# Finding a wanted net spin moment per atom among crystals of space group Pm

The aim is to find which of 11 crystals of space group Pm has a net spin moment per atom of 1.57 μB, within 0.05 μB. The net spin moment per atom is calculated with PBEsol in the unnamed plane-wave code, one candidate at a time. For each candidate, the mean nearest-neighbour distance has already been calculated. These values are given in the table that follows.

| candidate | mean nearest-neighbour distance (Å) |
|---|---|
| Ni5Pd3 | 2.48 |
| Hf2TiTaO8 | 2.02 |
| CoNiCu4Ag2 | 2.51 |
| GdLu4Y3O12 | 2.19 |
| Co10NiRh5 | 2.46 |
| FeCo3B4 | 1.96 |
| V3Ni4Si | 2.39 |
| GdY3Sc4O12 | 2.11 |
| MgMnCu4Si2S8 | 2.21 |
| GdY3Al4O12 | 1.97 |
| Mn5Ni4Pt3 | 2.54 |

In earlier results for crystals of space group Pm, those with a larger mean nearest-neighbour distance mostly had a larger net spin moment per atom. The search relies on this trend when choosing candidates.

Starting with GdLu4Y3O12, the search obtains a net spin moment per atom of 0.35 μB. Because the last result is too low, the search moves to a crystal with a larger mean nearest-neighbour distance, namely Mn5Ni4Pt3 (2.54 Å). The result is 1.54 μB. This crystal meets the target of 1.57 μB within the tolerance, and the search ends after two runs.